Adjusting pressure to reach a target lattice parameter a in V (bcc)

The aim is to find the pressure at which the lattice parameter a of V (bcc) reaches 2.9243 Å, within 0.0030 Å, using PET-OMAD-S calculations in UPET. For now, the runs are limited to the settings 0, 3, 6 and 12 GPa.

The first run, at 12 GPa, gives 2.8930 Å. Our value at this stage is too low, and pressure usually shortens the lattice parameters. The next setting is therefore 3 GPa, with a result of 2.9403 Å. Using a straight line through the two latest results gives about 6.0 GPa, and the run at 6 GPa, the nearest setting, gives 2.9236 Å. Being within the tolerance, this result concludes the search.